**Finding the strain along [001] under uniaxial stress that gives MnNi2Pt (Pmmm) the mean nearest-neighbour distance I want**

Which strain along [001] under uniaxial stress brings the mean nearest-neighbour distance of MnNi2Pt (Pmmm) to 2.5849 Å, within 0.0007 Å, can be answered with PET-OMat-S calculations in UPET, and that is what was done here. Runs are only possible at -1, -0.5, 0, +0.5 and +1 %, so the answer has to come from one of those settings.

A first calculation at 0 % comes out at 2.5784 Å. The value so far is too low, and since stretching a crystal usually moves its atoms apart, the next setting to try is +0.5 %, which gives 2.5824 Å. A linear estimate from the last two results points to roughly +0.81 %. Running at +1 %, the nearest setting to that, gives 2.5844 Å. This is close enough to the target of 2.5849 Å, and the search ends after three runs.